The question here is which strain along [100] under uniaxial stress brings the volume per atom of BiSbTe2Se (P2_1/m) to 31.02 Å³ within 0.03 Å³, and we address it with PBE+D3(BJ) in VASP. Runs were possible at -2.4, -1.2, 0, +1.2 and +2.4 % and at no other settings, which limits the question to these points.

A first calculation at 0 % gives 30.76 Å³. The value so far was too low. Because stretching a crystal usually gives it more volume, the next run used +1.2 %, which gave 30.90 Å³.

Following a linear estimate of about +2.2 % from the last two runs, we take the closest available setting, +2.4 %, which gives 31.01 Å³. With 31.01 Å³ at +2.4 %, the target of 31.02 Å³ is met, and the search ends after three runs.